The task is to find, among 11 bismuth-doped crystals, a crystal whose change in volume per atom lies within 0.1 % of 0.6 %. Candidates are calculated one after the other with r2SCAN in VASP 6.6.1.

Earlier calculations provide the distance to the site's neighbours for every candidate, as listed in the table.

```
candidate   crystal structure                      defect  mean distance to neighbours (Å)
SrCuO2                 P4/mmm  Bi-doped, cell of 32 atoms                           2.1806
Ta3WN4                  P-6m2  Bi-doped, cell of 32 atoms                           2.4476
Si5Ge7                     Cm  Bi-doped, cell of 36 atoms                           2.6624
Ag3AsS4                Pmn2_1  Bi-doped, cell of 32 atoms                           2.4981
TlPbI3                   Cmcm  Bi-doped, cell of 30 atoms                           3.2004
SrGaSnH                  P3m1  Bi-doped, cell of 36 atoms                           2.7865
HfSi2                    Cmcm  Bi-doped, cell of 30 atoms                           2.8386
Cd2HgSeS2                P3m1  Bi-doped, cell of 24 atoms                           2.7556
SiGe3Sn2N8                 Pm  Bi-doped, cell of 28 atoms                           2.1482
SrAg4Sb2                 R-3m  Bi-doped, cell of 28 atoms                           3.1435
CdHgTeS                  Pmm2  Bi-doped, cell of 32 atoms                           2.8872
```

Since earlier results for bismuth-doped crystals show that those with a larger distance to the site's neighbours mostly have a smaller change in volume per atom, the distance to the site's neighbours of each candidate offered a guide to where its change in volume per atom would lie.

1. For the first candidate, Bi-doped SiGe3Sn2N8, the calculated change in volume per atom is 1.7 %.
2. With the value too high, a candidate with a larger distance to the site's neighbours follows. Bi-doped Ag3AsS4, whose distance to the site's neighbours is 2.4981 Å, gives 2.8 %.
3. Contrary to the rule of thumb, Bi-doped Ag3AsS4 lies further from the target, which shows that the distance to the site's neighbours alone does not decide the result. The search goes on. With the value too high, a candidate with a larger distance to the site's neighbours follows. Bi-doped SrAg4Sb2, whose distance to the site's neighbours is 3.1435 Å, gives 0.6 %.

The crystal therefore meets the condition, and no further candidates need to be checked.